The question here is at which biaxial strain in the (0001) plane the volume per atom of ZnCdSeS (P3m1) reaches 21.61 Å³, within 0.03 Å³, and we answer it with PBEsol+D3(BJ)+U calculations in VASP 6.6.1. What we have to work with is a fixed set of settings, namely -2.25, -1.5, -0.75 and 0 %.

Beginning at −1.5 %, the result is 21.82 Å³. The value so far is too high, and since stretching a crystal usually gives it more volume, the next setting to try is −2.25 %, which gives 21.60 Å³.

That is close enough, and with two runs made the search is finished. Exactly 21.61 Å³ would come at about −2.216 %, interpolating between the runs.